Mean nearest-neighbour distance across crystals of space group P4/mmm and choice of a crystal with the wanted value

Here the question is which of 12 crystals of space group P4/mmm reaches a mean nearest-neighbour distance of 2.72 Å within 0.03 Å, answered by calculating one candidate at a time with SevenNet-l3i5 in SevenNet 0.13.0. The table that follows gives the mean atomic mass of each candidate, known in advance.

| candidate | mean atomic mass (u) |
|---|---|
| TiMnPb2O6 | 61.3 |
| AlTlH4 | 39.2 |
| MnCrTe2 | 90.5 |
| Ba2AlSbO6 | 51.9 |
| Fe2NiPt | 91.4 |
| Ba2LuAg3O6 | 72.4 |
| CsPbIBr2 | 125.4 |
| Co2Cu | 60.5 |
| TiNbN2 | 42.2 |
| ZnCdO2 | 52.4 |
| SrZr2PbO6 | 57.3 |
| CdPd | 109.4 |

Since, for crystals of space group P4/mmm, a higher mean atomic mass has mostly been found together with a larger mean nearest-neighbour distance, this trend served as a guide for the choice.

To begin, TiMnPb2O6 is taken, giving a mean nearest-neighbour distance of 2.12 Å. Since the value falls short, a candidate with a higher mean atomic mass comes next. That is CdPd (109.4 u), which gives 2.86 Å. A linear estimate from the last two results places the target near a mean atomic mass of 100.3 u, so Fe2NiPt, at 91.4 u the closest among those left, is calculated next. It yields 2.59 Å. No crystal meeting the criterion was found. Taken together, the computed results and the search rule place the required mean atomic mass between 91.4 u and 109.4 u, and none of the candidates not yet computed lies in this window. The nearest value obtained was 2.59 Å, for Fe2NiPt.